This search covers 15 crystals with the cubic perovskite structure. The goal is a lattice parameter a of 4.4820 Å, within 0.0400 Å. Candidates are calculated one at a time with MS2 in VASP.

The following table gives the known mean atomic mass of every candidate.

```
candidate  mean atomic mass (u)
YAlO3                      32.8
BaWO3                      73.8
SrRuS3                     57.0
YAlRh3                     84.9
SrRuO3                     47.3
GeSnO3                     47.9
SrSnO3                     50.9
NaSbO3                     38.5
BaTiO3                     46.6
SrRuSe3                    85.1
KNbO3                      36.0
SrTiO3                     36.7
CsCdBr3                    97.0
BaFeO3                     48.2
SnPbO3                     74.8
```

For crystals with the cubic perovskite structure, earlier results link two properties. A higher mean atomic mass mostly comes with a larger lattice parameter a. We pick candidates with this in mind. The first calculation is for SrRuO3. It gives 3.9470 Å. The last result is too low. We therefore try BaWO3, whose mean atomic mass of 73.8 u is higher. This gives 4.0339 Å. Too low. We move to a higher mean atomic mass and choose SrRuSe3 (85.1 u). The result is 4.9301 Å. A linear estimate from the last two results points to a mean atomic mass near 79.4 u. The closest remaining candidate is SnPbO3 (74.8 u). The result is 4.0615 Å. By a straight line through the last two results, we need a mean atomic mass of about 79.8 u. YAlRh3 has 84.9 u, the nearest value left. Its result is 4.4671 Å. The tolerance is met. We have found the crystal we were looking for.